This search goes through 14 crystals that contain titanium looking for a longitudinal speed of sound of 7.23 km/s (tolerance 0.20 km/s). Each candidate is calculated on its own, using r2SCAN in the unnamed code.

Known mean atomic mass values for the candidates:

```
candidate	mean atomic mass (u)
TiAlW2 (P4/mmm)	111
TiZnO3 (Pna2_1)	32
TiCuAg (P3m1)	73
Ti2CO (R-3m)	31
ZrTiC2 (I4_1/amd)	41
TiTaSi2 (R-3m)	71
Ti3SiN2 (Amm2)	33
BaSrHfTiO6 (Pmm2)	55
TiAlCu (P3m1)	46
TiTaAl2 (P4/mmm)	71
TiMoSi2Ge2 (F222)	58
TiTaMo (P3m1)	108
TiAlIrW (F-43m)	113
TiNbCN (P3m1)	42
```

Earlier work on crystals that contain titanium suggests a rule of thumb: where the mean atomic mass is higher, the longitudinal speed of sound is mostly lower. We follow it here.

The first run is TiCuAg, giving 4.37 km/s.

Too low, so we chose TiZnO3, with a lower mean atomic mass of 32 u. It gives 7.31 km/s.

So this crystal is the one the search was after. Done after two runs.